The task is to find the biaxial strain in the (0001) plane at which TaMoS4 (P-6m2) has a density of 6.10 g/cm³, within 0.01 g/cm³. For this, calculations are made with rev-vdW-DF2 in VASP 6.6.1. Calculations can be run only at the following settings: -0.75, 0, +0.75 and +1.5 %.

A value of 6.02 g/cm³ is found in the first run, which is made at 0 %.

So far the result is too low. It is known that stretching a crystal usually lowers its density. Accordingly, −0.75 % is tried next, and 6.10 g/cm³ is obtained.

This is within the tolerance, so the search is complete.